For Ga3AlN4 (P3m1), the strain along [0001] under uniaxial stress is varied until the band gap equals 3.732 eV within 0.020 eV. Each run is a GLLB-SC calculation in GPAW. Structures: relaxed in advance with r2SCAN, not with the method used for these values. Calculations can be carried out for -1.6, -0.8, 0, +0.8 and +1.6 % only, and at no other setting.

A first calculation at +1.6 % returns 3.535 eV.

The extreme setting used first gave a value below the target, so the search continues on one side only, with 0 %. The result is 3.725 eV.

This satisfies the tolerance, so no further runs are needed. Total: two runs.